A crystal with the target maximum zone-centre phonon frequency without LO shift among crystals that contain chromium

To find which of 14 crystals that contain chromium has a maximum zone-centre phonon frequency without LO shift of 220.27 cm⁻¹ within 20.00 cm⁻¹, I calculated the candidates one by one with MACE-MPA-0 in MACE. The table below gives the volume per atom of every candidate, taken from earlier calculations.

```
candidate,volume per atom (Å³)
VCrPt4 (C2/m),14.72
VCr3Si4 (R3),12.64
ZrCrN2 (R-3m),10.32
CrGa4Fe2WGe4 (I-42m),15.32
HfTi4Cr2N7 (R3m),9.71
Sr2TiCrO6 (P4/mmm),12.07
Ta5CrC6 (Cmmm),10.82
TaCrWN3 (P-6),10.19
Cr2CdS4 (spinel),19.65
TaCrC2 (P4/mmm),10.01
MnCr2S4 (spinel),19.29
CrSn2 (P6_422),21.96
MnCrO4 (Cmmm),9.87
CrW2O9 (Cmmm),14.94
```

To choose among the candidates, I relied on earlier results for crystals that contain chromium: in these, the maximum zone-centre phonon frequency without LO shift is mostly lower where the volume per atom is larger. For the first candidate, VCrPt4, the calculation gives 241.41 cm⁻¹. The value is above the target. Moving to a larger volume per atom, I calculated CrGa4Fe2WGe4, whose volume per atom is 15.32 Å³, and found 233.25 cm⁻¹. The search therefore ends here, with this crystal as the one sought.